# A search over the thickness of a film with (11-20) faces for a wanted ionisation energy of GaP (wurtzite)

We look for the thickness of a film with (11-20) faces that brings the ionisation energy of GaP (wurtzite) to 6.29 eV within 0.02 eV, calculating with HSE06@PBE in GPAW. All calculations start from structures that were relaxed earlier with PBEsol. The possible settings for a run are limited to 3.8, 5.7, 7.7 and 9.6 Å, so the answer has to be found among these values.

The first run, at 9.6 Å, gives 5.90 eV. The starting setting was the most extreme one available, and the value it produced was too low. It follows that the answer must lie among the settings on one side only. The next step therefore takes 7.7 Å, with the result 5.97 eV. Since the last step fell short, the search continues in the same direction to 3.8 Å, which gives 6.28 eV. The deviation from the target is now within the tolerance. The search therefore ends after three runs.